The aim is to find the biaxial strain in the (0001) plane at which Ga3In2As5 (R3m) has a volume per atom of 25.485 Å³, within 0.060 Å³. Each run is a PET-MAD-S 1.6 calculation in UPET 0.3.1. Only 0, +1, +2 and +3 % are possible as settings for the runs.

The first run, at 0 %, gives 25.085 Å³. So far the result is too low. It is known that stretching a crystal usually gives it more volume. This points to +2 % as the next setting, which gives 25.829 Å³. A straight line through the last two points crosses the target at about +1.1 %. Of the available settings, +1 % is nearest. It gives 25.447 Å³. That lies within the tolerance around the target of 25.485 Å³. The search stops here.

The table below lists every run described above, in the order in which it was made.

| strain (%) | volume per atom (Å³) |
|---|---|
| 0 | 25.085 |
| 2 | 25.829 |
| 1 | 25.447 |